**A crystal with a target mean nearest-neighbour distance from a set of crystals that contain cadmium**

Which of 14 crystals that contain cadmium has a mean nearest-neighbour distance of 2.2494 Å within 0.0300 Å is determined by PBEsol calculations in VASP, one candidate at a time.

Each candidate's mean atomic mass is already available, as listed below.

| candidate | structure | mean atomic mass (u) |
|---|---|---|
| ZnCd4HgTe4Se2 | P3m1 | 115 |
| MgCdSiGeO6 | R3 | 33 |
| Li2ZnCdF6 | R3 | 31 |
| Hf2CdCuO6 | R3 | 63 |
| Zn2CdSb2 | P-3m1 | 97 |
| CdNiPd2 | Pmm2 | 96 |
| Be2CdHgS4 | P3m1 | 57 |
| CdHg4Te4Se | R-3m | 150 |
| Mg2Zn3Cd3O8 | P3m1 | 44 |
| CdSnTeS | P4/mmm | 98 |
| Mn2CdCuSb2 | R3m | 88 |
| Lu2CdSe4 | spinel | 111 |
| ZnCdO2 | P4/nmm | 52 |
| Be2Cd3Se4S | I-4m2 | 70 |

Among crystals that contain cadmium, a higher mean atomic mass has mostly gone with a larger mean nearest-neighbour distance in earlier results. The search uses this as a guide.

1. First, CdNiPd2 is calculated: 2.6865 Å.
2. To lower the result, Be2CdHgS4 is chosen for its lower mean atomic mass of 57 u. It gives 2.2327 Å.

With the target of 2.2494 Å met within tolerance, this crystal ends the search. In total, two runs were made.